Lattice parameter a of AlNi2Ag (F-43m) as a function of pressure

We search for the pressure that brings the lattice parameter a of AlNi2Ag (F-43m) to 5.87 Å within 0.01 Å, using CHGNet 0.3.0 in the chgnet package. We can run calculations only at 0, 3, 6 and 12 GPa.

The first run, at 12 GPa, gives 5.81 Å. The current result is too low, and pressure usually shortens the lattice parameters. The search therefore tries 6 GPa next and obtains 5.87 Å. This is close enough to 5.87 Å to meet the tolerance, so no further runs follow.